**Tuning the volume per atom of P4S5 (P2_1/m) by strain along [001] under uniaxial stress**

The target is a volume per atom of 22.41 Å³ for P4S5 (P2_1/m), with a tolerance of 0.01 Å³. We vary the strain along [001] under uniaxial stress and compute each setting with rev-vdW-DF2 in VASP. The setup permits runs at -0.75, 0, +0.75 and +1.5 %. No intermediate or further settings enter the calculation.

We start at 0 % and obtain 22.49 Å³. So far the value is too high. We know that stretching a crystal usually gives it more volume. The next run therefore uses −0.75 % and returns 22.41 Å³. This lies within the tolerance, and the search ends after two runs.